The question is what thickness of a film with (110) faces brings the density of states near the Fermi level of Mo (bcc) to 0.795 states/eV per atom, give or take 0.005 states/eV per atom. It is settled by PBE calculations in PySCF. Calculations are limited to 6.7, 11.2, 15.7 and 20.1 Å.

First run at 6.7 Å: the result is 1.023 states/eV per atom. Since the first run sat at the edge of the available settings and its value was too high, the remaining settings all lie on one side. Of these, 15.7 Å is tried next and gives 0.795 states/eV per atom. That meets the target of 0.795 states/eV per atom within the tolerance, so no further runs are needed.